# Finding a target change in volume per atom among sulfur-doped crystals

We search 11 sulfur-doped crystals for one whose change in volume per atom equals -1.7 % within 0.2 %. Each candidate in turn gets a calculation with r2SCAN in the unnamed code. The table below lists the distance to the site's neighbours of every candidate, taken from earlier calculations.

| candidate | crystal structure | defect | mean distance to neighbours (Å) |
|---|---|---|---|
| HfC | rock salt | S-doped, cell of 54 atoms | 2.47 |
| Zr3CN | R3c | S-doped, cell of 30 atoms | 2.48 |
| TiN | rock salt | S-doped, cell of 32 atoms | 2.33 |
| Al4GaSb5 | Imm2 | S-doped, cell of 30 atoms | 2.50 |
| MgWO4 | P2/c | S-doped, cell of 24 atoms | 2.17 |
| Sr2NbAlO6 | Fm-3m | S-doped, cell of 40 atoms | 2.24 |
| Al3As2P | P3m1 | S-doped, cell of 24 atoms | 2.47 |
| MgSiP2 | I-42d | S-doped, cell of 40 atoms | 2.32 |
| MgTi2O5 | Cmcm | S-doped, cell of 48 atoms | 2.37 |
| Ba3SiO5 | I4/mcm | S-doped, cell of 36 atoms | 2.10 |
| LaCuO2 | R-3m | S-doped, cell of 32 atoms | 2.00 |

To choose among the candidates, the search uses what earlier results show for sulfur-doped crystals, namely that a larger distance to the site's neighbours mostly comes with a smaller change in volume per atom.

The search starts with S-doped Zr3CN, whose change in volume per atom comes out as 2.2 %. Too high, so we pick a crystal with a larger distance to the site's neighbours, namely S-doped Al4GaSb5 at 2.50 Å. It yields -1.7 %. The crystal thus fulfils the condition, and the search ends after two runs.